# A search of crystals of space group Cc for a given effective hole mass

Calculations with r2SCAN in VASP 6.6.1 are used to search 9 crystals of space group Cc for one with an effective hole mass of 2.306 mₑ, within 0.080 mₑ. Only one candidate is calculated at a time. The crystal structures had been relaxed with PBEsol before these calculations were made. For each candidate, the band gap has been calculated previously. These values are collected in the table.

```
candidate  band gap (eV)
GeCN2O               4.5
AlGaInAs3            1.1
Mg2SiGeO6            4.1
Si3Ge3N8             3.9
SiGeP2O              1.3
Al3AsP2              1.8
GaAl3As4             1.8
Al3InAs4             1.8
Al3As2P              1.8
```

For crystals of space group Cc, earlier results indicate that the effective hole mass is mostly larger where the band gap is larger. This trend is used in choosing the next candidate.

GaAl3As4 is calculated first. The result is 0.228 mₑ.

The value lies below the target. A candidate with a larger band gap is therefore needed, and GeCN2O, with 4.5 eV, is calculated, giving 2.342 mₑ.

The search is concluded here, as this crystal gives the required value.